The share of Si replaced by Sn at which SiGe (wurtzite) reaches a chosen mean nearest-neighbour distance

The aim of this search is to find the share of Si replaced by Sn at which the mean nearest-neighbour distance of SiGe (wurtzite) reaches 2.3944 Å, within 0.0100 Å. The question is answered with PBEsol calculations in the unnamed code. For this question, the available settings are 0, 33.3, 50, 83.3 and 100 %. Runs at any setting in between cannot be made.

The initial run is made at 100 % and gives 2.6430 Å.

With the first run at an extreme setting and its value too high, all remaining choices lay on one side. Of these, 83.3 % was taken next. Its result was 2.5387 Å.

Drawing a straight line through the last two runs places the target near 60 %. The closest setting that can be used is 50 %, and there the result is 2.4527 Å.

A linear estimate from the last two points puts the target at roughly 27 %. The next run is therefore made at 33.3 %, the nearest available setting, and gives 2.4324 Å.

A straight line through the last two results reaches the target at about 2 %. The nearest available setting is 0 %, which gives 2.3937 Å.

With this result the target of 2.3944 Å is met within the tolerance, and the search ends.